In this example we have 8 crystals of space group I4mm that contain oxygen and want to find one whose effective electron mass is 0.532 mₑ, within 0.008 mₑ. The effective electron mass is calculated for one candidate at a time, using LDA in VASP 6.6.1.

Before we start, it helps to look at what earlier calculations tell us. The following table gives the minimum direct gap for each candidate.

| candidate | minimum direct gap (eV) |
|---|---|
| ZrTiGe2O6 | 2.42 |
| LaMgAlO4 | 2.87 |
| LaYMgO4 | 2.74 |
| ZrTiCd2S2O4 | 0.79 |
| ZrWO5 | 1.30 |
| YBiTeO2 | 1.54 |
| LaLuMgO4 | 2.88 |
| LaMgScO4 | 2.84 |

A helpful pattern comes from earlier results for crystals of space group I4mm that contain oxygen: when the minimum direct gap is larger, the effective electron mass is mostly larger too. We use this to decide where to look.

1. The first candidate is ZrTiCd2S2O4, and the calculation gives an effective electron mass of 0.334 mₑ.
2. This is too low, so we next try a crystal with a larger minimum direct gap: ZrTiGe2O6, whose minimum direct gap is 2.42 eV. It gives 0.436 mₑ.
3. That falls short of the target, so we move to a larger minimum direct gap and calculate LaLuMgO4 (2.88 eV). The result is 0.528 mₑ.

So this is the crystal we were looking for, with a result close enough to 0.532 mₑ. The search took three runs.